The pressure at which HfSnSe3S (P3m1) reaches a chosen volume per atom

At which pressure does the volume per atom of HfSnSe3S (P3m1) reach 24.1 Å³, within 0.1 Å³? To answer this I ran calculations with PET-OMat-S+D3(BJ) in UPET. As it stands, we can compute results at 0, 1.5, 3 and 4.5 GPa and at no other settings.

The calculation at 1.5 GPa, the first of the series, gave 23.3 Å³. It is known that pressure lowers the volume per atom. As the value was too low, the next run used 0 GPa, and the result was 24.2 Å³. With this result the target is met within the tolerance, after two runs. An interpolation between the runs puts the setting for exactly 24.1 Å³ at about 0.17 GPa.